### Selecting from crystals of three elements a crystal with a wanted effective electron mass

Among 13 crystals of three elements, we seek an effective electron mass of 0.48 mₑ, within 0.03 mₑ. Each trial is one PBEsol+D3 calculation in GPAW. All crystal structures had first been relaxed with PBE+D3(BJ). Start from band gap, known for each candidate from earlier calculations.

| candidate | band gap (eV) |
|---|---|
| ZnI2O6 (P3) | 2.834 |
| ZnSnO2 (P4mm) | 1.377 |
| Ga3SeS2 (C2/m) | 1.122 |
| Al2SeS (P-6m2) | 1.171 |
| MgSnO2 (P4mm) | 1.437 |
| GaIn3S4 (P3m1) | 0.673 |
| AlBN2 (P-3m1) | 2.104 |
| InBiSe3 (P2_1/m) | 0.314 |
| LiAuI4 (P2_1/c) | 0.401 |
| Al8Se5S3 (P3m1) | 1.112 |
| Sn2SeS3 (P3m1) | 0.559 |
| BiSbI6 (R3) | 2.070 |
| As4P3Cl3 (Pc) | 0.677 |

Earlier results for crystals of three elements show band gap and effective electron mass mostly rising together: a larger band gap, a larger effective electron mass. The next candidate is chosen accordingly.

We start with ZnI2O6: 0.78 mₑ.

The result is above the target, so we move to a smaller band gap and take BiSbI6, at 2.070 eV. Result: 0.49 mₑ.

This crystal meets the tolerance and ends the search.